We ask at which biaxial strain in the (0001) plane the band gap of Al2O3 (R-3c) reaches 6.23 eV, within 0.05 eV, and answer this with PBE calculations in VASP 6.6.1. Calculations are available only at the following settings: -2, -1, 0, +1 and +2 %.

At −1 %, the initial run returns 6.05 eV. This is too low, and a single run does not show which way to go, so a second run is made at +1 %. It gives 5.55 eV. Fitting a straight line to the last two results gives an estimate of about −1.7 %. The nearest available choice is −2 %, where the calculation returns 6.21 eV. This meets the target of 6.23 eV within the tolerance, which concludes the search after three runs.